A search over the biaxial strain in the (001) plane for a target strain normal to the plane in Pd (fcc)

Here I looked for the biaxial strain in the (001) plane that gives Pd (fcc) a strain normal to the plane of -3.2 %, allowing a deviation of 0.3 %. All runs used MEAM in LAMMPS 22 Jul 2025. Keep in mind that we can only run the calculations at -2, -1, +1 and +2 %, so the answer has to be one of those settings.

I started at +1 %, which gives -1.5 %. The current result is too high, and a crystal that is stretched in a plane usually gets thinner across it. Putting those two together, the next setting to try was +2 %. It gave -3.0 %. This result is within the tolerance, which ends the search.